Calculations with UPET at the PET-MAD-S 1.6 level are employed to determine the biaxial strain in the (001) plane at which the in-plane stress of Si2GeSn3N8 (Pm) equals 4.68 GPa within 0.50 GPa. It should be kept in mind that the available settings are limited to -2, -1, +1 and +2 %.

A calculation at −2 % provides the starting value of −5.36 GPa. The result so far was too low, and since more stretching needs more tensile stress, the next run used −1 %, which gave −2.57 GPa. On a linear estimate the target lies at about +1.6 %, and at +2 %, the nearest setting available, one obtains 4.84 GPa. The result is therefore close enough to the target, and the search concluded after three runs.